# Data on crystals that contain germanium: selection by longitudinal speed of sound

Among 11 crystals that contain germanium, a crystal with a longitudinal speed of sound of 5.4 km/s, within 0.1 km/s, is sought. Calculations with r2SCAN in the unnamed plane-wave code are carried out for one candidate after another.

The candidates are listed below together with their known mean atomic mass.

| candidate | structure | mean atomic mass (u) |
|---|---|---|
| Fe6Ge2C | P-62m | 55 |
| Sc2Zn4FeGe2 | I4/mmm | 61 |
| SrGeO3 | cubic perovskite | 42 |
| Cu2GeSe3 | Cm | 73 |
| Sc2Ge | P6_3/mmc | 54 |
| Sc2Au2GeSn | P-4m2 | 113 |
| NiGe | NiAs type | 66 |
| LiAuGe | P6_3/mmc | 92 |
| Ta4GeC3 | P-43m | 104 |
| CaCdGeP2 | P6_3mc | 57 |
| Sc4Au4Ge3Sn | P-43m | 109 |

Among crystals that contain germanium, a higher mean atomic mass has mostly been found together with a lower longitudinal speed of sound in earlier results, and the selection was guided accordingly. The search begins with LiAuGe, which gives 3.3 km/s. The last value lies below the target. Moving to a lower mean atomic mass, SrGeO3 (42 u) is calculated, and 7.7 km/s is obtained. The straight line through the two latest results indicates a mean atomic mass of about 68 u. Among those left, NiGe, at 66 u, is nearest. It yields 5.4 km/s. The target of 5.4 km/s is matched within the tolerance by this crystal, and the search was closed after three runs.